A screen of crystals of space group Pm that contain selenium by formation energy

The goal was to find, among 11 crystals of space group Pm that contain selenium, a crystal with a formation energy of -0.2865 eV/atom, give or take 0.0300 eV/atom. Candidates were calculated one by one with PET-MAD-S 1.6+D3(BJ) in UPET.

Below are the candidates together with their mean nearest-neighbour distance, as found in earlier calculations.

```
candidate,mean nearest-neighbour distance (Å)
Cd4Se3S,2.59
Bi3SbTe3Se3,2.93
Zn4Se3S,2.38
BiSbTe2Se,2.91
GaIn3Se4,2.57
Mg4Se3S,2.50
Sn4SeS7,2.58
MgZn2CdSe4,2.48
ZnHg3SeS3,2.45
Sb8Se5S7,2.55
MgCd7Te2Se2S4,2.57
```

The choice of candidates drew on a pattern seen earlier in crystals of space group Pm that contain selenium: where the mean nearest-neighbour distance was larger, the formation energy was mostly higher as well. Sb8Se5S7 was calculated first. Its formation energy came to -0.3429 eV/atom. The value was too low, pointing to a larger mean nearest-neighbour distance. The next candidate, Sn4SeS7 with 2.58 Å, gave -0.5792 eV/atom. Contrary to the rule of thumb, Sn4SeS7 took the value further from the target. The mean nearest-neighbour distance alone did not decide the outcome, and the search continued. Since the value was below the target, Cd4Se3S was tried next, with a larger mean nearest-neighbour distance of 2.59 Å. The result was -0.7672 eV/atom. The result for Cd4Se3S moved away from the target, against the rule of thumb, so the mean nearest-neighbour distance was not all that counted. The search went on. Since the value was below the target, BiSbTe2Se was tried next, with a larger mean nearest-neighbour distance of 2.91 Å. The result was -0.2708 eV/atom. BiSbTe2Se met the target with -0.2708 eV/atom, after four runs.